We sought the share of N replaced by C at which the density of ScN (rock salt) reaches 3.798 g/cm³, within 0.030 g/cm³, using PBEsol calculations in Quantum ESPRESSO. Runs are available at 0, 25, 50, 75 and 100 % and at no other settings.

Starting at 25 %, we obtain 4.246 g/cm³. As the result lies above the target and one point alone does not show which way to proceed, we tried 50 % next, obtaining 4.096 g/cm³. From the last two runs, a linear estimate puts the target at approximately 100 %. At 100 %, the closest available setting, the value is 3.809 g/cm³. As this falls within the tolerance, the search stops, having taken three runs in total.